Runs with PBE+D3(BJ) in VASP determine at which strain along [100] under uniaxial stress the volume per atom of Mo2TeS3 (Imm2) equals 19.253 Å³, within 0.020 Å³. The search is limited to the settings -1.6, -0.8, 0, +0.8 and +1.6 %.

We start at 0 % and obtain 19.165 Å³.

The current result is too low, and stretching a crystal usually gives it more volume. The next run therefore uses +0.8 % and yields 19.262 Å³.

The target of 19.253 Å³ is met within the tolerance, so no further run is needed.

To reach exactly 19.253 Å³, interpolation between the runs suggests a setting of about +0.726 %.